# Finding the pressure that gives Co2NiRuSi8 (C2/m) a chosen volume per atom

At which pressure does the volume per atom of Co2NiRuSi8 (C2/m) reach 12.616 Å³, to within 0.030 Å³? Calculations with PBEsol in CP2K 2026.2 are used to find out. A run may be requested at 0, 3, 6, 9 and 12 GPa, but not at any other setting.

At 0 GPa, the starting point, the result is 13.237 Å³.

The current value is too high. It is known that pressure lowers the volume per atom, so the appropriate next step is 6 GPa, for which the value is 12.847 Å³.

A straight line through the last two runs reaches the target at about 9.6 GPa. The nearest available setting is 9 GPa, which gives 12.673 Å³.

That was a move in the right direction, though not a large enough one. Going further, to 12 GPa, gives 12.511 Å³.

The target of 12.616 Å³ lies between the results for 9 GPa and 12 GPa, which are neighbouring settings, yet neither result falls within the tolerance. The closer of the two is 9 GPa, with 12.673 Å³. A straight line between the two results reaches the target at about 10.1 GPa.